For Bi3AsSe6 (single layer), the strain along a shortest lattice vector under uniaxial stress is sought at which the band gap comes to 0.631 eV (within 0.009 eV). The runs use PBE in VASP 6.6.1. Runs are possible only at the following settings: 0, +1.2, +2.4 and +4.8 %.

First run: 0 %, giving 0.663 eV. With the first run at the edge of the range already too high, the remaining candidates all lie on one side. The next is +1.2 %, with 0.631 eV. The result is close enough to 0.631 eV, and the search is complete after two runs.